Calculations with GLLB-SC in GPAW are used to find the biaxial strain in the (0001) plane at which Al2O3 (R-3c) has a band gap of 8.957 eV, within 0.040 eV. The geometries used here were obtained from an earlier relaxation with PBEsol. Calculations can be carried out at -0.8, 0, +0.8 and +1.6 % and at no other settings.

At 0 %, a value of 9.562 eV is obtained in the first run.

This is too high, and one run does not show which way to go, so a second run is made at +0.8 %. It gives 9.266 eV.

From a straight line through the two most recent results, the target is expected near +1.64 %. At +1.6 %, the closest available setting, 8.978 eV is obtained.

The tolerance is met, and the search is concluded after three runs.